## A wanted density and where to find it among crystals that contain sulfur

In this example we search 13 crystals that contain sulfur for a density of 7.2 g/cm³, allowing 0.2 g/cm³, and we calculate the density of one candidate at a time with PBE+D3(BJ) in GPAW.

The mean atomic mass of each candidate is known beforehand and is listed below.

| candidate | structure | mean atomic mass (u) |
|---|---|---|
| TiSnSeS3 | P3m1 | 57.0 |
| HfSnSeS3 | P3m1 | 78.7 |
| NbWTe2SeS | P3m1 | 107.2 |
| HfGeSeS3 | P3m1 | 71.0 |
| ZnBeS2 | P3m1 | 34.6 |
| W2Mo2SeS7 | Cm | 71.9 |
| NaS2 | CdI2 type | 29.0 |
| GaS | R3m | 50.9 |
| WMoSe3S | P3m1 | 91.5 |
| VWSe3S | P3m1 | 84.0 |
| Hf2Se3S | P3m1 | 104.3 |
| ZrHf3S8 | P2/m | 73.6 |
| ZrTiS6 | Pm | 41.4 |

For crystals that contain sulfur, earlier results suggest that the mean atomic mass and the density tend to rise together: a higher mean atomic mass mostly comes with a higher density. This helps us choose among the candidates. For the first candidate, NbWTe2SeS, the density comes to 8.2 g/cm³. This is too high, so a crystal with a lower mean atomic mass is chosen next: WMoSe3S, with a mean atomic mass of 91.5 u. It gives 7.9 g/cm³. A linear estimate from the last two results places the target near a mean atomic mass of 54.9 u. Among those left, TiSnSeS3 comes closest with 57.0 u, and the calculation gives 4.5 g/cm³. If we draw a straight line through the last two results, the target falls at a mean atomic mass of roughly 84.4 u. The closest remaining candidate is VWSe3S, at 84.0 u, which yields 7.4 g/cm³. The result lies close enough to the target of 7.2 g/cm³, and this crystal is therefore the one sought.